Which of 10 crystals that contain nitrogen has a phonon-limited resistivity at 300 K of 23.3 μΩ cm, within 1.0 μΩ cm? We calculate the phonon-limited resistivity at 300 K of one candidate at a time with r2SCAN in the unnamed code. The following table collects the Drude plasma energy of each candidate, as known from earlier calculations.

| candidate | Drude plasma energy (eV) |
|---|---|
| VWN (R3m) | 3.955 |
| TaNb2CN2 (P-6m2) | 3.968 |
| TiW2N3 (P-6m2) | 4.172 |
| ZrNbN2 (P-6m2) | 4.155 |
| TiTa2N3 (Amm2) | 3.269 |
| ZrHfN2 (P-6m2) | 4.890 |
| Sc2N (I4_1/amd) | 2.459 |
| ZrHfCN (R3m) | 6.663 |
| YHfN2 (R-3m) | 6.399 |
| ZrN (rock salt) | 8.908 |

Earlier results for crystals that contain nitrogen show that those with a higher Drude plasma energy mostly have a lower phonon-limited resistivity at 300 K. This trend guides the choice of candidates.

VWN goes first, with a phonon-limited resistivity at 300 K of 43.5 μΩ cm. Too high. We turn to ZrHfN2, whose Drude plasma energy is higher at 4.890 eV, and obtain 19.9 μΩ cm. Drawing a straight line through the latest two points, we expect the target at a Drude plasma energy of about 4.755 eV. TiW2N3, with 4.172 eV, is the nearest choice and returns 41.6 μΩ cm. Here the trail runs out. To reach 23.3 μΩ cm, the crystal should have a Drude plasma energy between 4.172 eV and 4.890 eV, judging by the results so far and the rule that steers the search. None of the remaining candidates lies in that range. The nearest result comes from ZrHfN2, which reaches 19.9 μΩ cm.